We searched 11 crystals of three elements for a minimum direct gap of 2.35 eV (tolerance 0.10 eV), calculating one candidate after another with PBEsol in GPAW with local orbitals. Relaxation of the structures had been done with PBE ahead of these runs.

The candidates with their known mean atomic mass:

\begin{tabular}{lrr}
\hline
candidate & structure & mean atomic mass (u) \\
\hline
Al2SbAs & P3m1 & 62.66 \\
Ta3SbS10 & Pm & 70.37 \\
AlIn3O6 & R3 & 46.74 \\
Ga2CdSe4 & I-4 & 81.11 \\
BaBeS4 & P2\_1/c & 45.76 \\
Hf2SnO6 & Immm & 63.52 \\
ZnBe3O4 & Amm2 & 19.55 \\
HfAg4S4 & I-42m & 82.02 \\
ScTaO4 & Cmmm & 48.32 \\
BiSbTe3 & Cc & 142.71 \\
HfSiO4 & I4\_1/amd & 45.10 \\
\hline
\end{tabular}

Going by earlier results for crystals of three elements, candidates with a higher mean atomic mass should mostly have a smaller minimum direct gap, so the choice is made on that basis. Starting with Al2SbAs, we obtain 0.21 eV. That is too low, so next is a crystal with a lower mean atomic mass: ZnBe3O4, at 19.55 u. It gives 3.44 eV. A linear estimate from the last two points suggests a mean atomic mass near 34.10 u. The closest remaining candidate is HfSiO4, at 45.10 u, giving 5.39 eV. The rule of thumb fails for HfSiO4, whose result moved away from the target. Clearly the mean atomic mass is not the whole story, and the search continues. Since the result is too high, ScTaO4 comes next. Its mean atomic mass of 48.32 u is higher. The calculation gives 2.33 eV. This meets the target of 2.35 eV, so it is the crystal in question.